The target is a lattice parameter a of 7.4516 Å ± 0.0070 Å for W2TeO9 (Cmmm). The pressure is varied, and each setting is evaluated with PBE in VASP. No settings other than 0, 2.5, 5 and 10 GPa are accessible in the calculations.

The first setting tested was 5 GPa, giving 7.3749 Å.

As the result is too low and pressure usually shortens the lattice parameters, the search was moved accordingly. With 0 GPa, 7.4479 Å was obtained. The target of 7.4516 Å is thereby met within the tolerance, and the search was stopped.